Using PET-OMAD-S in UPET, we seek the thickness of a film with (11-20) faces for which the mean nearest-neighbour distance of MgCdTe2 (R3m) comes to 2.7525 Å, allowing a tolerance of 0.0001 Å. Runs were possible at 7, 9.3, 11.6 and 13.9 Å and at no other settings, which limits the question to these points.

A first calculation at 9.3 Å gives 2.7528 Å. The value is too high. Because one run cannot indicate the direction, a second one at 7 Å is needed, and it gives 2.7525 Å. The result falls within the tolerance, which ends the search after two runs.